Suppose we need the density of Ti2Ta3C5 (C2/m) to be 10.762 g/cm³, to within 0.010 g/cm³. At which strain along [010] under uniaxial stress does that happen? Calculations with MACE-MPA-0 in MACE can tell us. In this tutorial, the only settings we can run are -1.5, -0.75, 0, +0.75 and +1.5 %.

To begin, a run at -1.5 % yields 10.870 g/cm³. So far the value is too high. Since stretching a crystal usually lowers its density, the next setting should lie on the side this points to, so we try 0 %. It gives 10.767 g/cm³. Here the result matches the target of 10.762 g/cm³ within the tolerance, and the search ends.